Searching among films with (010) faces for a crystal with a target ionisation energy

The task is to find, among 9 films with (010) faces, one with an ionisation energy of 4.52 eV ± 0.08 eV. Candidates are calculated one after another with vdW-DF-cx in SIESTA 5.4.2. Lattice and atomic positions were taken from an earlier relaxation carried out with PBE. For each candidate, the table lists the band gap obtained in earlier calculations.

| candidate | crystal structure | film | band gap (eV) |
|---|---|---|---|
| Cd5Se2S3(010) | Cm | 4.3 Å | 2.244 |
| RbKLa2Te4(010) | C2/m | 4.7 Å | 2.379 |
| GaIn3Sb4(010) | Cm | 9.2 Å | 0.712 |
| Ga2SbAs(010) | Pmc2_1 | 14.6 Å | 0.243 |
| TaAlN2O(010) | Cc | 9.2 Å | 1.400 |
| Si2N2O(010) | Cmc2_1 | 11.1 Å | 2.972 |
| Ta2O5(010) | Cmmm | 13.1 Å | 0.817 |
| MgZn4CdO6(010) | Cm | 10.0 Å | 1.451 |
| Sc5InN6(010) | Cmmm | 20.5 Å | 0.336 |

For films with (010) faces, earlier results suggest that the band gap and the ionisation energy mostly rise together. Candidates with a larger band gap are therefore expected to have a higher ionisation energy. The first run is for Ga2SbAs(010) and gives 4.40 eV. The value is too low, so the search turns to a larger band gap: GaIn3Sb4(010), at 0.712 eV, gives 4.52 eV. The result for GaIn3Sb4(010), 4.52 eV, meets the target, and the search ends there after two runs.